Finding the right share of W replaced by Au for a chosen mean nearest-neighbour distance in W (bcc)

At which share of W replaced by Au does the mean nearest-neighbour distance of W (bcc) reach 2.754 Å, within 0.005 Å? Calculations with PBE in the unnamed code can answer this. Runs were possible at a fixed set of settings only. These were 0, 37.5, 62.5, 87.5 and 100 %.

At 87.5 %, the calculation gives 2.842 Å. The result is above the target. We need a second point to learn the direction. At 100 %, we get 2.859 Å. Fitting a straight line to the last two runs gives about 23 %. So the next run is at 37.5 %. It gives 2.787 Å. A linear estimate from the last two results points to about 9 %. We run the closest setting, 0 %, and get 2.757 Å. This is close enough to the target of 2.754 Å. The search stops after four runs.